The aim of this search is to find which of 15 crystals of three elements has a volume per atom of 9.1 Å³, within 0.5 Å³. The volume per atom is calculated for one candidate at a time with MACE-MPA-0 in MACE. Each candidate's mean atomic mass, known beforehand, is given in the following table.

```
candidate          mean atomic mass (u)
SrMoO4 (I4_1/a)                   41.26
SnPbO3 (I4/m)                     74.78
ZnSnO2 (P4/mmm)                   54.02
Li6MgO4 (P6_3mc)                  11.81
Zn5GeO6 (P3m1)                    41.29
ZrNi2Si2 (I4/mmm)                 52.96
LuInO3 (P3m1)                     67.56
FeCoB2 (I-4m2)                    34.10
Mg3Mn2Ni (P4/mmm)                 40.25
Zr4Hf3In (Pmm2)                  126.90
AlCd2Pd (Pm)                      89.56
LuScO3 (R3m)                      53.58
La2InNi2 (P4/mbm)                102.01
HfTiO4 (P-4m2)                    48.39
MgTa2O6 (C2/m)                    53.58
```

Among crystals of three elements, earlier results indicate that a higher mean atomic mass mostly goes with a larger volume per atom. The selection of candidates is guided accordingly.

1. The first candidate is AlCd2Pd, whose volume per atom comes out as 19.3 Å³.
2. The last result is too high, so a crystal with a lower mean atomic mass was taken next: Li6MgO4, with a mean atomic mass of 11.81 u. It gave 9.4 Å³.

This crystal meets the requirement, and the search is accordingly closed.